### A target interlayer binding energy among sheets that contain sulfur

Among 10 sheets that contain sulfur, we looked for one with an interlayer binding energy of 0.50 J/m², allowing 0.01 J/m², and evaluated the candidates one by one with MACE-MPA-0+D3(BJ) in MACE.

The layer spacing of every candidate is available from earlier calculations and is collected here.

```
candidate                           form  layer spacing (Å)
WS2                   parallel, S over W              6.007
WTeS        turned 180°, S over a hollow              6.429
GaInS2         parallel, S over a hollow              7.978
MoTeS          parallel, S over a hollow              6.644
GaInSeS    turned 180°, Se over a hollow              7.947
ZrS2               turned 180°, S over S              6.097
BiSbTe2S            parallel, Te over Te             10.756
MoS2                  parallel, S over S              6.502
WSeS              turned 180°, S over Se              6.792
Ga2SeS               parallel, S over Se              8.393
```

Among sheets that contain sulfur, a larger layer spacing has mostly gone with a lower interlayer binding energy in earlier results, and this guides which candidate to try. A first calculation for GaInS2 yields an interlayer binding energy of 0.32 J/m². This is too low, so we turned to a crystal with a smaller layer spacing: WTeS, whose layer spacing is 6.429 Å, gives 0.74 J/m². A straight line through the last two results puts the target at a layer spacing of about 7.314 Å. Of the remaining candidates, WSeS (6.792 Å) comes nearest, and it gives 0.34 J/m². The last two results, taken on a straight line, call for a layer spacing near 6.647 Å, and the best match remaining, MoTeS with 6.644 Å, gives 0.50 J/m². With this the target of 0.50 J/m² is met within the tolerance, and this crystal is the answer.